Searching among sheets that contain selenium for a particular effective hole mass

My aim was a crystal with an effective hole mass of 0.61 mₑ, within 0.02 mₑ, chosen from 10 sheets that contain selenium. I calculated each candidate's effective hole mass in turn with rVV10 in VASP. For each candidate, the minimum direct gap is known from earlier calculations. Here are the values.

| candidate | form | minimum direct gap (eV) |
|---|---|---|
| Th2SeS5 | single layer | 1.965 |
| PbSeO3 | 2 layers | 3.081 |
| HfIn2Se3 | 2 layers | 0.394 |
| Hf4SeS7 | single layer | 1.141 |
| Ge2SeS | 3 layers | 1.121 |
| Al2Se5 | 4 layers | 1.368 |
| MgPSe3 | 3 layers | 1.889 |
| Sn4SeS7 | single layer | 1.247 |
| MoSe2 | single layer | 1.397 |
| AsSe2 | 2 layers | 1.228 |

To pick the next candidate, I leaned on a pattern seen in earlier results for sheets that contain selenium: where the minimum direct gap is larger, the effective hole mass is mostly larger as well.

First up is AsSe2, with an effective hole mass of 0.31 mₑ.

The value is too low, so the next candidate has a larger minimum direct gap: MoSe2, at 1.397 eV, giving 0.67 mₑ.

By a straight line through the last two points, the target should lie at a minimum direct gap near 1.369 eV. I chose Al2Se5 (1.368 eV) and got 0.62 mₑ.

So this is the crystal the search was meant to find.